Target: a band gap of 4.506 eV for BaZr3Pb2O9 (Amm2), within 0.007 eV. The strain along [100] under uniaxial stress is varied in HSE06@PBE runs with GPAW. Structures come from an earlier relaxation with PBEsol. Calculations can be done at 0, +1, +2 and +3 % and at no other settings.

Starting at +2 % gives 4.417 eV. The result is too low. To find the direction, a second run is made at +1 %, which gives 4.464 eV.

The linear estimate from the last two runs is about +0.1 %, so the next run is at 0 %, the nearest setting: 4.507 eV. This meets the target of 4.506 eV within tolerance, and no further runs are needed.